## Finding the share of Ni replaced by Pd that gives Ni2SiGe (Pmc2_1) the wanted mean nearest-neighbour distance

Here the target is a mean nearest-neighbour distance of 2.294 Å for Ni2SiGe (Pmc2_1), within 0.008 Å, and the quantity we vary is the share of Ni replaced by Pd. Calculations are done with PBEsol in VASP 6.6.1. Keep in mind that calculations are available only at 0, 25, 50, 75 and 100 %, so the answer has to be one of these settings.

A first run at 100 % gives 2.452 Å. Result of the first run, at an extreme setting: too high. Settings on one side are therefore excluded, and 50 % is run next. It gives 2.370 Å. Fitting a straight line to the last two results suggests 4 %. Rounding to the nearest available setting, we run 0 % and get 2.292 Å. This meets the target of 2.294 Å within the tolerance, so no further runs are needed.